# Finding the strain along [110] under uniaxial stress that gives CdS (zinc blende) a chosen minimum direct gap

Let's find the strain along [110] under uniaxial stress at which the minimum direct gap of CdS (zinc blende) hits 2.07 eV, within 0.01 eV. We use VASP with HSE06 for each run. The list of possible settings is short: 0, +1, +2 and +3 %. Nothing outside that list can be run.

At +1 %, our first calculation comes out at 2.10 eV. That is too high, and from one run we can't tell which way to go. So we try +3 % as well, which gives 2.04 eV.

From the last two runs, a linear estimate says about +2.0 %. We go to +2 %, as close as we can get, and the result is 2.07 eV. That is within the tolerance of the target, so the search ends here.